Task: among 13 crystals of space group C2/m, find one with a mean nearest-neighbour distance of 3.1341 Å ± 0.0500 Å. Each candidate is calculated separately with PBEsol in Quantum ESPRESSO.

The candidates and their known mean atomic mass:

```
candidate   mean atomic mass (u)
CuCrO2                        37
Te                           128
HfGa4O8                       45
CoNi3Si8                      38
Al4GeO8                       24
ZnSnO3                        46
RbK5Cl6                       41
KCrO2                         31
ZrTiN2                        42
Sc2GaIn3N6                    49
Hf2TiN3                       74
Hf6CN5                        96
Ca2Mn3O8                      29
```

The mean atomic mass serves as a guide here, since earlier results for crystals of space group C2/m show that a higher mean atomic mass mostly comes with a larger mean nearest-neighbour distance.

The calculation for CoNi3Si8, the first candidate, yields 2.3002 Å.

Since that is too low, Hf6CN5, with a higher mean atomic mass of 96 u, is next. Result: 2.2415 Å.

Hf6CN5 breaks the rule of thumb: its result lies further from the target, so more than the mean atomic mass plays a part. Since that is too low, Te, with a higher mean atomic mass of 128 u, is next. Result: 3.1397 Å.

Te reaches 3.1397 Å, close enough to 3.1341 Å, and the search ends after three runs.